Using PET-MAD-S 1.6 in UPET 0.3.1, we searched for the share of Ge replaced by C at which the lattice parameter c of Si5Ge6Sn (Pm) came to 8.1634 Å, within 0.1000 Å. We were able to run the calculations at 0, 16.7, 83.3 and 100 % and at no other settings.

The search began at 100 %, with a result of 7.7594 Å. Since the first run had been at the end of the available settings and its value was too low, the remaining candidates all lay on one side. Running 16.7 % next gave 9.5400 Å. A linear estimate based on the last two runs gave about 81 %. The run at the nearest available setting, 83.3 %, gave 8.1646 Å. As this was close enough to 8.1634 Å, the search was finished.